I looked for the biaxial strain in the (001) plane that gives CdZnS2 (P-4m2) a mean nearest-neighbour distance of 2.386 Å, allowing 0.002 Å either way. The calculations use Stillinger-Weber in LAMMPS. The available runs cover -2.4, -1.2, 0, +1.2 and +2.4 % and nothing in between.

Starting at +2.4 %, I obtain 2.423 Å.
At this point the value was too high, and it is known that stretching a crystal usually moves its atoms apart. Following that, I tried 0 %, which gave 2.402 Å.
The last step went the right way but not far enough, so I go further, to -2.4 %. It gives 2.382 Å.
The target lies between the results at -2.4 % and 0 %, so I run -1.2 %, between them. It gives 2.392 Å.
The search ends without a match. The target, 2.386 Å, falls between the results for the neighbouring settings -2.4 % and -1.2 %, and neither of them is close enough. I list -2.4 % as the nearest, with 2.382 Å. Interpolating linearly between the two, I would expect the target at about -1.9 %.